Target for this search: an effective hole mass of 1.1 mₑ, within 0.1 mₑ, among 10 crystals of space group P-4m2. The candidates are calculated one by one with GLLB-SC in GPAW. The structures used here are those obtained from a relaxation with PBE.

The table below lists the band gap of the candidates, taken from previous calculations.

```
candidate    band gap (eV)
Zn2SeS                 2.6
MgZnTe2                2.5
ZrHfSe4                1.0
MgZnO2                 4.2
ZrHfS4                 1.9
NbAlO4                 4.2
GeSiC2                 2.6
Al2Ga4Sb3P3            0.7
Zn2TeS                 1.7
Si5Ge6Sn               0.6
```

The choice is guided by a trend seen in earlier results for crystals of space group P-4m2: where the band gap is larger, the effective hole mass is mostly larger as well.

1. For Si5Ge6Sn, the first candidate, the calculation gave 0.1 mₑ.
2. The result falls short of the target. The next candidate is therefore MgZnO2, whose band gap is larger at 4.2 eV. Its result was 1.1 mₑ.

This identifies the crystal in question, and no further candidates were examined.